We wish to know the pressure at which the volume per atom of Zr2Fe2AsI (R3m) comes to 16.914 Å³, give or take 0.050 Å³. Calculations with MACE-MPA-0, carried out in MACE, will settle the question. Only the settings 0, 2.5, 5 and 10 GPa can be computed. Intermediate values are not available.

At 0 GPa the calculation gives 17.219 Å³.
It is known that pressure lowers the volume per atom. With the present result too high, that points us towards 2.5 GPa, and the calculation there gives 16.934 Å³.
We are within the tolerance, so the search is complete.